### Crystals that contain tin: screening by bulk modulus

Target bulk modulus: 118.6 GPa, within 4.0 GPa. Candidates: 11 crystals that contain tin. Calculated one by one, SevenNet-0, SevenNet. The table lists the mean nearest-neighbour distance for each candidate. These values come from earlier calculations.

```
candidate,mean nearest-neighbour distance (Å)
InNi3Sn3 (Cm),2.611
ScMn3Fe3Sn6 (P6mm),2.739
Li2MgSnSe2S2 (Pc),2.471
MnCoSn2 (Imm2),2.624
CoNiCu4Sn2 (C2/m),2.584
Mg4SiSnO8 (C2/m),1.918
HgSnTeSe (Ima2),2.846
In2CdSnO6 (P-6m2),2.096
Ba4ZrSn3O12 (Im-3m),2.270
Al3InSn2O8 (Cm),1.925
Si4GeSnN8 (Pm),1.772
```

We pick using a trend seen before in crystals that contain tin. Those with a larger mean nearest-neighbour distance mostly have a lower bulk modulus. The trend is not assumed beyond crystals that contain tin.

Began with Mg4SiSnO8, which gives 142.6 GPa. Too high. Next comes In2CdSnO6, whose mean nearest-neighbour distance is larger at 2.096 Å. Its result is 118.9 GPa. The crystal we looked for is found. The search ends.